**A search among crystals of space group P-6m2 for a crystal with a given density**

Which of 9 crystals of space group P-6m2 has a density of 3.52 g/cm³, within 0.10 g/cm³? We calculate the density one candidate at a time with PBE in VASP.

The table below gives the known mean atomic mass of each candidate.

| candidate | mean atomic mass (u) |
|---|---|
| In2S | 87.23 |
| Sn3TeO2 | 85.95 |
| Sn3H | 89.28 |
| ScTiSe | 57.26 |
| Ni3Si | 51.04 |
| Al2B2As | 30.10 |
| Mg5ZrN2 | 30.10 |
| HfIrB3 | 80.63 |
| ZrTi3N4 | 36.36 |

The choice of candidates was guided by earlier results for crystals of space group P-6m2, in which a higher mean atomic mass mostly came with a higher density.

We begin with Sn3TeO2, which gives 6.59 g/cm³. This is too high, so a crystal with a lower mean atomic mass comes next: ZrTi3N4, whose mean atomic mass is 36.36 u. It gives 5.89 g/cm³. Since the result lies above the target, we turn to a crystal with a lower mean atomic mass, namely Al2B2As (30.10 u), which yields 3.52 g/cm³. This is the crystal that was sought, and the search ends here.